# Steering the lattice parameter a of Lu2BiN (P4/nmm) with the pressure

This search looks for the pressure that gives Lu2BiN (P4/nmm) a lattice parameter a of 4.411 Å, within 0.006 Å. Each run is a calculation with PET-OMat-S in UPET. The calculations could be run only at 0, 2, 4 and 8 GPa.

We start at 4 GPa. The result is 4.396 Å.

The value stands too low at this point. Because pressure usually shortens the lattice parameters, the right move is clear. The search goes to 2 GPa. There it finds 4.424 Å. The search ends without a match. Settings 2 GPa and 4 GPa are neighbours, and the target of 4.411 Å lies between their results. Neither result is within the tolerance, though. The closer of the two is 2 GPa, at 4.424 Å. A straight line between them would reach the target at about 2.9 GPa.